# Finding a crystal with a chosen band gap among crystals that contain tin

To find which of 15 crystals that contain tin has a band gap of 1.819 eV within 0.100 eV, I calculated the band gap for one candidate at a time with LDA in VASP 6.6.1. The crystal structures were relaxed beforehand with PBE, not with the method used for these values.

For each candidate the mean atomic mass is already available:

\begin{tabular}{lrr}
\hline
candidate & structure & mean atomic mass (u) \\
\hline
Sn3N4 & P6\_3/m & 58.9 \\
CuAg2AuSn2 & P-3m1 & 118.9 \\
SnPb2TeS2 & I4mm & 120.8 \\
GaSn & NiAs type & 94.2 \\
SiSn & wurtzite & 73.4 \\
Sr2TiSnO6 & I4/m & 43.8 \\
ZrHfSn2O8 & Pmmm & 52.9 \\
K2SrSnCl6 & P4/mmm & 49.7 \\
SnPbBi2O6 & P4/mmm & 84.0 \\
ZrSnS4 & P-4m2 & 56.4 \\
ZrSnO4 & P-4m2 & 45.7 \\
Li2ZnSnS4 & I-42m & 40.8 \\
HfSi2SnO8 & I-4m2 & 40.1 \\
GeSn3 & P3m1 & 107.2 \\
Ba2TiSnO6 & Pmm2 & 53.7 \\
\hline
\end{tabular}

Looking at earlier results for crystals that contain tin, the ones with a higher mean atomic mass mostly show a smaller band gap, so the mean atomic mass serves as a guide in the choice. The calculation for SiSn, the first candidate, gives 0.000 eV. To bring the value up, the next candidate needs a lower mean atomic mass. That is HfSi2SnO8, with 40.1 u, which gives 2.519 eV. Fitting a straight line to the last two results gives a mean atomic mass of about 49.4 u. The remaining candidate closest to that is K2SrSnCl6 (49.7 u), and it comes out at 1.583 eV. A linear estimate from the last two results suggests a mean atomic mass of about 47.3 u. Among those left, ZrSnO4 is closest with 45.7 u. Its result is 1.752 eV. ZrSnO4 gives 1.752 eV, which meets the target of 1.819 eV, in four runs.